Among 10 crystals that contain tungsten, I am looking for one with a minimum direct gap of 2.870 eV, within 0.010 eV. I calculate the minimum direct gap one candidate at a time with PBE0@PBE in GPAW. I did not relax the structures in this step. They come from an earlier relaxation with r2SCAN+D3(BJ). The candidates are listed below with their known values of mean atomic mass.

```
candidate  structure  mean atomic mass (u)
W4TeSe4S3         Cm                106.25
W4Se5S3           Cm                102.20
W2MoS6          P3m1                 72.89
WMoSe2S2          Cm                 83.64
WMoSe3S           Pm                 91.46
W3MoTeS7          Cm                 83.29
WAsBr         P6_3mc                112.89
W2TeSeS2        P3m1                106.40
W3MoTe2S6         Pm                 91.25
WMoTeS3           Pm                 83.93
```

Earlier results for crystals that contain tungsten indicate that the minimum direct gap tends to be smaller when the mean atomic mass is higher, so I chose candidates with this in mind.

Starting with WAsBr, I get 2.254 eV for the minimum direct gap. The value is below the target. I therefore chose W2MoS6, with its lower mean atomic mass of 72.89 u, and got 2.869 eV. I therefore ended the search here, since this is the crystal I set out to find.